Tuning the transverse strain of Hf3TiNb2N6 (C2/m) by strain along [001] under uniaxial stress

To find the strain along [001] under uniaxial stress at which Hf3TiNb2N6 (C2/m) had a transverse strain of 0.5 %, within 0.1 %, a series of PBE calculations was run in VASP. Runs were possible at -3, -1.5, +1.5 and +3 % and at no intermediate or further settings.

The first value obtained, at -3 %, was 0.9 %. At this stage the result was too high. It is known that a crystal that is stretched in one direction usually shrinks across it, so the search moved to -1.5 %. There the value was 0.4 %. Since this fell within the tolerance, the search stopped after two runs. An interpolation between the runs placed exactly 0.5 % at about -1.80 %.